### Finding the strain along [100] under uniaxial stress that gives KNbO3 (P4mm) the wanted volume per atom

Problem: at which strain along [100] under uniaxial stress does the volume per atom of KNbO3 (P4mm) reach 12.990 Å³, to within 0.008 Å³? We answer this with r2SCAN+D3(BJ) calculations in the unnamed plane-wave code. Keep in mind that calculations are available only at 0, +0.8, +1.6 and +2.4 %, so the answer has to be one of these settings.

The first run, at 0 %, gives 12.829 Å³. So far the result is too low. Recall that stretching a crystal usually gives it more volume. Following that, we try +0.8 % next and obtain 12.877 Å³. From the last two runs, a linear estimate gives roughly +2.68 %. The closest available choice is +2.4 %, where we find 12.985 Å³. The result lies within the tolerance, and we are done.

Below, the runs described above are listed in the order in which they were carried out.

| strain (%) | volume per atom (Å³) |
|---|---|
| 0 | 12.829 |
| 0.8 | 12.877 |
| 2.4 | 12.985 |